### Finding a crystal with a given maximum zone-centre phonon frequency without LO shift among crystals of space group I4/mmm

Which of 11 crystals of space group I4/mmm has a maximum zone-centre phonon frequency without LO shift of 179.3 cm⁻¹, within 30.0 cm⁻¹? We calculate the maximum zone-centre phonon frequency without LO shift for one candidate at a time, with PBEsol in VASP. Here is the volume per atom of each candidate, as known from earlier calculations.

```
candidate  volume per atom (Å³)
Ca2Sb                     30.62
Ti2RuMo2                  14.82
Ba2ZnN2                   22.16
LaCo2B2                   12.81
NaGa2                     19.52
Ca2Bi                     32.11
RbO2                      18.82
Ta2Mo3                    16.14
Y2MgO4                    11.79
CsAuI3                    39.56
ScAg2                     18.01
```

Earlier results for crystals of space group I4/mmm show that those with a larger volume per atom mostly have a lower maximum zone-centre phonon frequency without LO shift. We use this to guide the choice.

Candidate one is Ca2Sb. The calculation gives 224.4 cm⁻¹. Too high. Ca2Bi has a larger volume per atom, 32.11 Å³. Its result is 216.0 cm⁻¹. This is too high. So we pick a crystal with a larger volume per atom: CsAuI3, with 39.56 Å³. It gives 190.2 cm⁻¹. This crystal meets the target. No further calculation is needed.